The question is at which pressure the lattice parameter c of TiNbSiGe (Pmmm) reaches 4.709 Å, within 0.009 Å. Calculations with optB88-vdW in CP2K 2026.2 answer it. Calculations can be performed at 0, 2.5, 5 and 10 GPa and at no other setting.

At 5 GPa, the first run gives 4.615 Å. The current value is too low. It is known that pressure usually shortens the lattice parameters. The next setting is chosen on that basis. The run uses 2.5 GPa. It gives 4.661 Å.

Drawing a straight line through the last two runs puts the target at about -0.1 GPa. The run is made at 0 GPa, as close as possible. It gives 4.710 Å. This lies within the tolerance. The search ends after three runs.